**Locating a wanted transverse speed of sound among crystals of space group C2/m**

To find a transverse speed of sound of 2.59 km/s, within 0.10 km/s, among 8 crystals of space group C2/m, we evaluate the candidates one at a time with PBE in the unnamed plane-wave code. Each candidate's mean atomic mass is known in advance, as the following table shows.

```
candidate   mean atomic mass (u)
AgHgPd2                    130.3
TiNbV2O8                    30.9
GaAlSb2                     85.1
Sc4InN5                     36.5
Pb6Te2SeS3                 139.5
Ti2AlN3                     27.5
WMo3N4                      66.0
Nb3Cr2N5                    45.3
```

Among crystals of space group C2/m, a higher mean atomic mass mostly goes with a lower transverse speed of sound, as earlier results show. The search uses this to pick candidates.

1. The first candidate is Sc4InN5, and its transverse speed of sound is 5.04 km/s.
2. Too high, so we pick a crystal with a higher mean atomic mass. The choice is GaAlSb2, at 85.1 u, which gives 2.19 km/s.
3. A linear estimate calls for a mean atomic mass of about 78.3 u. The nearest candidate still untried is WMo3N4, at 66.0 u, and its result is 4.57 km/s.

No untried candidate has a mean atomic mass between 66.0 u and 85.1 u, the range in which the results so far and the guiding rule place the wanted crystal. The search therefore ends here, after three runs. It comes closest to the target of 2.59 km/s with GaAlSb2, at 2.19 km/s.